## Selection among crystals of space group P6_3/mmc by mean nearest-neighbour distance

Candidates are calculated one after another until one has a mean nearest-neighbour distance of 2.49 Å, within 0.01 Å. The pool holds 11 crystals of space group P6_3/mmc. The method is PBEsol in the unnamed code. For each candidate, the mean atomic mass is known in advance:

| candidate | mean atomic mass (u) |
|---|---|
| ZrInNi2 | 80.86 |
| CsCdBr3 | 97.01 |
| YGaPt2 | 137.20 |
| MnNiSi | 47.24 |
| Ti2GeC | 45.09 |
| Ni3As | 62.75 |
| Sc3GeC2 | 38.59 |
| Nb4VSe8 | 81.10 |
| MoAs | 85.44 |
| MnNiSn | 77.45 |
| MnNiGe | 62.09 |

This search draws on earlier results for crystals of space group P6_3/mmc. In those, the mean nearest-neighbour distance was mostly larger when the mean atomic mass was higher. The next candidate is chosen accordingly. The search starts with MnNiGe. The result is 2.40 Å. The target is higher. Hence ZrInNi2 is tried, whose mean atomic mass is higher at 80.86 u. Its value is 2.57 Å. The last two results, joined by a straight line, suggest a mean atomic mass of about 72.03 u. Among those left, MnNiSn (77.45 u) is closest, and it gives 2.55 Å. This is above the target. The next candidate should have a lower mean atomic mass. The choice is Ni3As (62.75 u), which gives 2.49 Å. This crystal meets the target of 2.49 Å. The search ends here.